Volume per atom as a selection criterion within crystals that contain strontium

Among 12 crystals that contain strontium, which has a volume per atom of 31.639 Å³, within 0.800 Å³? To find out, we calculated the volume per atom of one candidate at a time with PET-OMat-S in UPET. The mean atomic mass of every candidate is known in advance and is listed below.

```
candidate            mean atomic mass (u)
Sr2Zn5Ag5 (P6mm)                    86.79
BaSrF4 (Pmn2_1)                     50.16
SrLi2Ga (R-3m)                      42.81
SrPd2As2 (I4/mmm)                   90.06
SrCoCO2 (P4/mmm)                    38.11
Sr3PCl3 (Pm-3m)                     57.17
Ba3SrSi8 (R32)                      60.36
Rb2SrPbBr6 (P2_1/c)                 94.52
SrGaCuP2 (I-4m2)                    56.57
BaSrTi2O6 (Fm-3m)                   41.67
SrAl2Ga2 (I4/mmm)                   56.21
SrHg (CsCl type)                   144.11
```

For crystals that contain strontium, earlier results indicate that the volume per atom is mostly larger where the mean atomic mass is higher. The choice of candidates follows this trend.

The first candidate is SrPd2As2, whose volume per atom comes out as 20.400 Å³. This is too low, so the next candidate should have a higher mean atomic mass. We chose SrHg, with a mean atomic mass of 144.11 u, which gives 32.303 Å³. This crystal satisfies the target of 31.639 Å³, which ends the search.